The mean nearest-neighbour distance of YSe (rock salt) as a function of biaxial strain in the (001) plane, with a search for a target value

I look for the biaxial strain in the (001) plane at which the mean nearest-neighbour distance of YSe (rock salt) comes to 2.7993 Å, within 0.0040 Å, using PBE in CP2K. I could only run the calculations at -3, -2, -1 and 0 %.

Starting at 0 %, I get 2.8845 Å. The value so far is too high. Since stretching a crystal usually moves its atoms apart, I moved to -1 %, which gave 2.8558 Å. From a straight line through the last two points, the target should lie at about -3.0 %. The closest setting I can use is -3 %, and it gives 2.7981 Å. This result is within the tolerance, which ends the search after three runs.